# Sn (diamond): biaxial strain in the (001) plane required for a target density

The task is to find the biaxial strain in the (001) plane that brings the density of Sn (diamond) to 5.633 g/cm³, within 0.005 g/cm³, with PBEsol calculations in Quantum ESPRESSO. Runs could be performed at -1, -0.5, 0, +0.5 and +1 % and at no other settings.

At 0 %, the first run yields 5.667 g/cm³. The result is too high, and because stretching a crystal usually lowers its density, the search moves to +0.5 %, where the value is 5.633 g/cm³. The search thus ends after two runs, the target of 5.633 g/cm³ being met within the tolerance.